A search through crystals that contain ruthenium for a wanted longitudinal speed of sound

This part of the report searches 9 crystals that contain ruthenium for one with a longitudinal speed of sound of 6.35 km/s, within 0.04 km/s, and the longitudinal speed of sound of each candidate is calculated in turn with MACE-MPA-0 in MACE. For each candidate, the mean atomic mass is already known, as shown in the table below.

```json
[
  {"candidate": "IrRu2MoO8", "structure": "Pm", "mean atomic mass (u)": 52},
  {"candidate": "Al3CuRu", "structure": "I4mm", "mean atomic mass (u)": 49},
  {"candidate": "NiRuMo", "structure": "C2/m", "mean atomic mass (u)": 85},
  {"candidate": "Pd3Ru3Si2Ge", "structure": "P-6", "mean atomic mass (u)": 83},
  {"candidate": "BaSrZrRuO6", "structure": "Cm", "mean atomic mass (u)": 51},
  {"candidate": "Co2Ni2RuSi10", "structure": "R3m", "mean atomic mass (u)": 41},
  {"candidate": "Ba2ZrRuO6", "structure": "P4/mmm", "mean atomic mass (u)": 56},
  {"candidate": "CoNiRu2", "structure": "Pmmm", "mean atomic mass (u)": 80},
  {"candidate": "Ni2Ru5Si2Ge2", "structure": "P3m1", "mean atomic mass (u)": 75}
]
```

Previous results for crystals that contain ruthenium reveal a tendency for a higher mean atomic mass to accompany a lower longitudinal speed of sound, and the candidates were chosen with this in mind. Starting with Ni2Ru5Si2Ge2, the longitudinal speed of sound comes out as 5.41 km/s. The result is too low, which points to a lower mean atomic mass. The next candidate is therefore Al3CuRu, with a mean atomic mass of 49 u, and it gives 6.51 km/s. The last two results give a straight line that reaches the target at a mean atomic mass of roughly 53 u, and IrRu2MoO8, whose mean atomic mass of 52 u is nearest among those left, gives 6.53 km/s. This does not fit the rule of thumb, since the result for IrRu2MoO8 is further from the target, which means that more than the mean atomic mass is involved, and the search continues. Since the result is too high, I chose a crystal with a higher mean atomic mass next, namely Ba2ZrRuO6 (56 u), and it gives 6.37 km/s. Since this result lies within the tolerance, this crystal is the one being looked for, and the search was complete after four runs.